# Density as the selection criterion among crystals that contain hafnium

Among 11 crystals that contain hafnium, one with a density of 16.1 g/cm³, within 0.3 g/cm³, was sought. Candidates were calculated one after another with PBE in VASP 6.6.1. The mean atomic mass of each candidate was already known and is listed below.

| candidate | structure | mean atomic mass (u) |
|---|---|---|
| HfTa | Cmcm | 179.7 |
| HfNbF3 | Amm2 | 65.7 |
| HfO7 | Fm-3m | 36.3 |
| SmHf2H | P4/mmm | 127.1 |
| HfAu | P4/nmm | 187.7 |
| HfNbF3 | P6/mmm | 65.7 |
| HfB | P6_3/mmc | 94.7 |
| Hf4F3 | P-42m | 110.1 |
| La3Hf2O3 | R-3m | 102.7 |
| Hf2Pd2Se2Br2O3 | P6/mmm | 85.1 |
| Hf3S5 | Pm-3m | 87.0 |

For crystals that contain hafnium, earlier results indicated that the density was mostly higher when the mean atomic mass was higher. Candidates were picked on that basis.

The first candidate was Hf3S5, with a calculated density of 8.2 g/cm³. Too low. A higher mean atomic mass was sought, and HfTa, at 179.7 u, gave 14.2 g/cm³. Since the value fell short of the target, HfAu was chosen for its higher mean atomic mass of 187.7 u. Its result was 15.9 g/cm³. It matched 16.1 g/cm³ within the tolerance, which identified it as the crystal looked for. The search took three runs.